### Candidates from crystals that contain hafnium for a given maximum zone-centre phonon frequency without LO shift

Question: which of 14 crystals that contain hafnium has a maximum zone-centre phonon frequency without LO shift of 578.1 cm⁻¹, within 20.0 cm⁻¹? The maximum zone-centre phonon frequency without LO shift is calculated for one candidate at a time, with PBEsol in the unnamed plane-wave code. From previous calculations, the mean nearest-neighbour distance of each candidate is listed below.

| candidate | structure | mean nearest-neighbour distance (Å) |
|---|---|---|
| HfV2C3 | P-3m1 | 2.12 |
| YZrHf2 | Pmm2 | 3.14 |
| Li5HfAs2N | P4/mmm | 2.23 |
| HfGeSe4 | I4_1/a | 2.49 |
| HfRu2PbO6 | P4/mmm | 2.09 |
| HfNbC2 | P-6m2 | 2.28 |
| HfTiO4 | P2_1/c | 1.97 |
| LaHfN2 | R-3m | 2.34 |
| HfNbN2 | Pmm2 | 2.23 |
| HfNbSi | P3m1 | 2.56 |
| Sc3HfN4 | Pm-3m | 2.23 |
| HfGeO4 | P6_3mc | 1.77 |
| HfTiWC3 | P3m1 | 2.19 |
| Hf4Si3Ge | P2/m | 2.70 |

Guide for the choice: in earlier results for crystals that contain hafnium, a larger mean nearest-neighbour distance mostly comes with a lower maximum zone-centre phonon frequency without LO shift.

For HfTiWC3, taken first, the maximum zone-centre phonon frequency without LO shift is 668.9 cm⁻¹.

Since the value is too high, a crystal with a larger mean nearest-neighbour distance is chosen next. This is LaHfN2, with 2.34 Å, and it gives 565.2 cm⁻¹.

Close enough to 578.1 cm⁻¹, so this crystal is the answer. Stopped after two runs.